This search aims to identify, among 17 crystals that contain ruthenium, one whose transverse speed of sound equals 2.923 km/s within 0.080 km/s. The transverse speed of sound of each candidate is computed individually with r2SCAN in the unnamed code. The table below lists the volume per atom of each candidate, as obtained in earlier calculations.

```json
[
  {"candidate": "RuTeSe (Pmn2_1)", "volume per atom (Å³)": 20.8},
  {"candidate": "ThRu2Ge2 (I4/mmm)", "volume per atom (Å³)": 18.2},
  {"candidate": "BaCaAlRuO6 (F-43m)", "volume per atom (Å³)": 11.6},
  {"candidate": "ThRu2 (cubic Laves)", "volume per atom (Å³)": 18.5},
  {"candidate": "RhRu (P4/mmm)", "volume per atom (Å³)": 13.6},
  {"candidate": "CoRu5Sn6 (C2/m)", "volume per atom (Å³)": 19.4},
  {"candidate": "AlCuRu2 (Pmm2)", "volume per atom (Å³)": 13.3},
  {"candidate": "Ta3GaRu2 (P4/mmm)", "volume per atom (Å³)": 16.1},
  {"candidate": "Rh3Ru (Cu3Au type)", "volume per atom (Å³)": 13.7},
  {"candidate": "VRu3 (Cu3Au type)", "volume per atom (Å³)": 13.4},
  {"candidate": "Al2CoRu (Heusler)", "volume per atom (Å³)": 12.3},
  {"candidate": "Al2CuRu (P4/mmm)", "volume per atom (Å³)": 13.1},
  {"candidate": "VRuSi (half-Heusler)", "volume per atom (Å³)": 15.3},
  {"candidate": "Ta3Ru2W (P4/mmm)", "volume per atom (Å³)": 16.1},
  {"candidate": "NiAgRu2 (P4/mmm)", "volume per atom (Å³)": 13.6},
  {"candidate": "TaVRuW (F-43m)", "volume per atom (Å³)": 15.0},
  {"candidate": "CuAgIrRu (P3m1)", "volume per atom (Å³)": 14.2}
]
```

Earlier results show a trend for crystals that contain ruthenium: those with a larger volume per atom mostly have a lower transverse speed of sound. Candidates are chosen with this in mind. The first crystal taken up is Al2CuRu, and its transverse speed of sound is found to be 3.755 km/s. To bring the result down, a candidate with a larger volume per atom is needed. The next calculation is for Ta3GaRu2, with a volume per atom of 16.1 Å³, and gives 2.371 km/s. On a linear estimate from the last two results, the target corresponds to a volume per atom of about 14.9 Å³. The nearest remaining candidate is TaVRuW, with 15.0 Å³. It gives 2.775 km/s. From the last two results, a straight line gives a volume per atom of about 14.6 Å³ as the estimate for the target. The candidate closest to it among those remaining is CuAgIrRu (14.2 Å³), for which the calculation gives 2.466 km/s. The value for CuAgIrRu lies further from the target than before, although the rule of thumb suggested otherwise. Factors other than the volume per atom therefore play a role. The search is continued. Because the result lies below the target, the choice falls on a crystal with a smaller volume per atom, namely AlCuRu2 (13.3 Å³). The calculated value is 2.868 km/s. This lies within the tolerance, and the crystal is accordingly the one being looked for.